Finding a crystal with a given ionisation energy among films with (001) faces

Which of 11 films with (001) faces has an ionisation energy of 8.2 eV, within 0.1 eV? To answer this, HSE06@PBE calculations are run in GPAW 26.7.0 on one candidate after another. The geometries were taken from an earlier relaxation with r2SCAN. For each candidate, the band gap is already known from earlier calculations. These values are listed below.

```
candidate,crystal structure,film,band gap (eV)
Sr2PdO3(001),Immm,19.1 Å,1.954
HfO2(001),P4_2/mnm,4.8 Å,4.112
SiGe2(001),C2/c,"9.7 Å, H-capped",1.586
Na3SbS4(001),I-43m,17.8 Å,3.102
SnS2(001),Fd-3m,5.3 Å,2.221
PbSe(001),rock salt,6.2 Å,1.883
TaAlO4(001),P2/c,9.8 Å,4.884
SiGeO4(001),C2,19.0 Å,5.061
LiBr(001),rock salt,13.8 Å,5.985
PbTe(001),rock salt,9.7 Å,1.229
BaSrTe2(001),–,"13 Å, Ba at the surface",2.339
```

The choice was guided by a trend seen in earlier results for films with (001) faces, namely that a larger band gap mostly comes with a higher ionisation energy.

As a starting point, SiGe2(001) is calculated, giving an ionisation energy of 4.9 eV.

The value falls short of the target, and the search therefore moves to a larger band gap. For TaAlO4(001), with a band gap of 4.884 eV, the result is 8.0 eV.

The last two results define a straight line that reaches the target at a band gap of about 5.097 eV. Of the candidates not yet calculated, SiGeO4(001) (5.061 eV) is closest, and its result is 9.5 eV.

At this point the search comes to an end without a match. Taken together, the results so far and the rule that guided the search place the wanted crystal at a band gap between 4.884 eV and 5.061 eV, yet none of the candidates not yet tried falls in that interval. The closest result was that of TaAlO4(001), at 8.0 eV.